### Screening crystals of two elements for a prescribed minimum direct gap

This search goes through 12 crystals of two elements to find a minimum direct gap of 0.41 eV within 0.10 eV. The calculations use MS2 in VASP, one candidate at a time. Structure relaxation had been done separately with r2SCAN.

The mean atomic mass is available for all candidates and appears in the following table.

```json
[
  {"candidate": "CdSe", "structure": "zinc blende", "mean atomic mass (u)": 95.69},
  {"candidate": "Si7Ge", "structure": "R3m", "mean atomic mass (u)": 33.65},
  {"candidate": "MgTe", "structure": "P6_422", "mean atomic mass (u)": 75.95},
  {"candidate": "SiGe3", "structure": "P2_1/m", "mean atomic mass (u)": 61.49},
  {"candidate": "In2O3", "structure": "R-3c", "mean atomic mass (u)": 55.53},
  {"candidate": "RbCl", "structure": "rock salt", "mean atomic mass (u)": 60.46},
  {"candidate": "Sr2Sn", "structure": "Pnma", "mean atomic mass (u)": 97.98},
  {"candidate": "Ga4Br7", "structure": "R-3m", "mean atomic mass (u)": 76.20},
  {"candidate": "CdSe", "structure": "wurtzite", "mean atomic mass (u)": 95.69},
  {"candidate": "AlN", "structure": "P6_3/mmc", "mean atomic mass (u)": 20.49},
  {"candidate": "Si7Ge", "structure": "Amm2", "mean atomic mass (u)": 33.65},
  {"candidate": "TiO2", "structure": "Pnma", "mean atomic mass (u)": 26.62}
]
```

Among crystals of two elements, a higher mean atomic mass mostly goes with a smaller minimum direct gap. This is known from earlier results. We use it to choose the next candidate.

The first candidate is Ga4Br7, with a minimum direct gap of 2.36 eV.

This result is too high, so the next candidate should have a higher mean atomic mass. It is Sr2Sn, with a mean atomic mass of 97.98 u, and gives 0.36 eV.

The crystal therefore meets the target. No further candidates were examined.